Screening crystals that contain iridium for a chosen density of states near the Fermi level

Among 12 crystals that contain iridium, one with a density of states near the Fermi level of 1.24 states/eV per atom is sought. The tolerance is 0.02 states/eV per atom. Candidates are calculated one after another with r2SCAN in VASP 6.6.1. These calculations start from structures relaxed with LDA. For every candidate, the mean atomic mass is already known. It is given in the table below.

| candidate | mean atomic mass (u) |
|---|---|
| PtIr (R-3m) | 193.7 |
| TaCuIr3W (R3m) | 167.5 |
| ZrHgIr4 (F-43m) | 176.8 |
| ZrZnIr4 (F-43m) | 154.2 |
| IrSi (Pnma) | 110.2 |
| Ga3Au2Ir2Sn3 (Pm) | 134.4 |
| PdIr3Si3Ge (Pm) | 105.0 |
| PdIrRuSi6 (P3m1) | 63.1 |
| Ba2IrO4 (I4/mmm) | 75.8 |
| Ga3Au2Ir2Si3 (Pm) | 107.2 |
| Al3Ga3Au2Ir2 (Pm) | 106.8 |
| ZrInIr4 (F-43m) | 162.5 |

For crystals that contain iridium, earlier results link mean atomic mass and density of states near the Fermi level. A higher value of one mostly comes with a higher value of the other. The choice of candidates follows this.

ZrInIr4 is calculated first. It gives 0.71 states/eV per atom. This result is too low. A crystal with a higher mean atomic mass is therefore next. This is PtIr, with a mean atomic mass of 193.7 u. It gives 1.23 states/eV per atom. The tolerance is met. The search ends after two runs.